From a pool of 11 crystals that contain magnesium, one candidate at a time is calculated with WC in GPAW 26.7.0, with the goal of finding a Debye temperature of 583 K to within 20 K.

The table below gives the mean nearest-neighbour distance of each candidate, taken from previous calculations.

```
candidate         structure  mean nearest-neighbour distance (Å)
MgS             zinc blende                                2.448
MgTe               wurtzite                                2.786
Mg2Pb          antifluorite                                2.955
MgTiO3     cubic perovskite                                2.062
Mg2SeS                P-4m2                                2.487
MgTe            zinc blende                                2.788
Mg2Sn          antifluorite                                2.919
Mg2Ge          antifluorite                                2.760
MgSe            zinc blende                                2.571
Mg2C           antifluorite                                2.350
LiMg              CsCl type                                2.970
```

Previous results for crystals that contain magnesium reveal an inverse correlation: those with a larger mean nearest-neighbour distance mostly exhibit a lower Debye temperature. This informs the order of evaluation. For the first candidate, MgTe (zinc blende), the calculated Debye temperature is 181 K. The result is below the target, so Mg2C, with a smaller mean nearest-neighbour distance of 2.350 Å, is calculated next and gives 791 K. The last two results, joined by a straight line, point to a mean nearest-neighbour distance of about 2.499 Å. Among the candidates left, Mg2SeS is nearest, with 2.487 Å, and gives 282 K. From a linear estimate through the last two points, the target should lie at a mean nearest-neighbour distance of approximately 2.406 Å. We therefore calculate MgS (2.448 Å), the nearest remaining candidate, obtaining 348 K. The search concludes without identifying a suitable crystal. The data gathered so far, together with the search criterion, place the required mean nearest-neighbour distance in the range 2.350 Å to 2.448 Å, yet no candidate still awaiting calculation lies in this range. The nearest value, 791 K, belongs to Mg2C.